The aim was to find the biaxial strain in the (0001) plane that brings the density of Ga2AsP (P3m1) to 5.10 g/cm³, within 0.02 g/cm³. I calculated it with LDA in CP2K. Calculations are possible at -3, -1.5, 0, +1.5 and +3 % only, and at no other setting.

At 0 %, the first run gives 4.87 g/cm³. The current value is too low. From physics, stretching a crystal usually lowers its density. The next setting is therefore -3 %, and there the value is 5.11 g/cm³. With this result the search is finished, after two runs in total. Interpolated between the runs, the value of exactly 5.10 g/cm³ lies at about -2.87 %.